# A crystal with a chosen ionisation energy among films that contain aluminium

We look for a crystal among 12 films that contain aluminium with an ionisation energy of 5.9 eV. A result within 0.1 eV counts. Each candidate is calculated on its own with LDA in CP2K. Earlier calculations give the band gap for each candidate. They are listed in the table below.

```
candidate,crystal structure,film,band gap (eV)
AlN(110),zinc blende,9.3 Å,2.839
AlIn3As4(010),Cm,8.4 Å,1.092
Al2In2BAs5(010),Cm,6.0 Å,0.254
Al5InO9(0001),–,"13 Å, In at the surface",2.225
Al3AsP2(100),Pmn2_1,7.9 Å,1.256
Al2Ge2O7(001),C2/c,9.1 Å,3.685
AlGaSbP(11-20),R3m,4.1 Å,1.663
GaAlP2(100),P-4m2,17.3 Å,0.943
AlGa2As3(010),Imm2,18.1 Å,0.811
AlGaO3(100),C2/m,11.8 Å,3.336
Al3InBAs5(11-20),R3m,7.9 Å,0.919
AlIn2P3(010),Cc,7.0 Å,1.488
```

Earlier results for films that contain aluminium show a trend. Those with a larger band gap mostly have a higher ionisation energy. I used this to choose the next candidate.

1. The search begins with Al3InBAs5(11-20). Its ionisation energy is 5.2 eV.
2. The result is below the target. The next candidate should have a larger band gap. We choose AlGaSbP(11-20), at 1.663 eV. It gives 5.6 eV.
3. The last two results give a linear estimate of about 2.221 eV for the band gap. Among those left, Al5InO9(0001) is nearest, at 2.225 eV. It gives 5.0 eV.
4. For Al5InO9(0001), the result went the wrong way. The rule of thumb does not hold here. The band gap alone does not decide the result. The search goes on. Since the result is too low, we look for a larger band gap. AlN(110) has 2.839 eV. Its result is 5.9 eV.

The value is close enough to 5.9 eV. This crystal is the answer.